The task is to find, among 13 crystals of four elements, a crystal whose effective electron mass is 0.58 mₑ within 0.03 mₑ. The calculations use PBEsol in VASP 6.6.1. They are done one candidate at a time. The minimum direct gap of every candidate is known from earlier calculations. Here they are.

```
candidate,structure,minimum direct gap (eV)
Mg2Cd2Te3S,Pmm2,1.1
ScAlB2N4,Pm,2.4
Mg4HfGeO8,P3m1,3.4
LuAl2GaO6,R3,4.0
Na6WSiO8,P2,3.0
CsNaNb2O6,P4/mmm,1.5
CsRbSnCl6,F-43m,2.5
Y4ScInN6,P-6m2,0.9
CdPb3Te3Se,Amm2,0.5
Zn5TeSe3S,Imm2,1.0
AlGa2In3P6,C2,1.2
MgAg2C2O6,R-3,1.6
Zn2GaCuS4,I-42m,1.3
```

The trend holds within crystals of four elements. Earlier results link a larger minimum direct gap to a larger effective electron mass in most cases. So the minimum direct gap guides the choice. Starting with Mg2Cd2Te3S, we obtain 0.13 mₑ. Too low. The next choice is MgAg2C2O6, whose minimum direct gap is larger, at 1.6 eV. Its result is 0.59 mₑ. That crystal meets the target of 0.58 mₑ. The search ends after two runs.